### La2Se2O (P2_1/c): finding the biaxial strain in the (001) plane that gives a chosen strain normal to the plane

The task is to find the biaxial strain in the (001) plane that gives La2Se2O (P2_1/c) a strain normal to the plane of -1.5 %, to within 0.1 %. The strain normal to the plane is calculated with PET-MAD-S 1.6 in UPET. Runs are possible at -1.6, -0.8, +0.8 and +1.6 % and at no other setting.

At -1.6 %, the calculation yields 1.4 %.

The current value is too high. Since a crystal that is stretched in a plane usually gets thinner across it, the setting should move accordingly. The next run uses -0.8 %. Its value is 0.7 %.

The last two runs define a straight line. It meets the target at roughly +1.71 %, so the next run is at +1.6 %. The value is -1.5 %.

The result of -1.5 % at +1.6 % meets the target. In total, three runs were needed.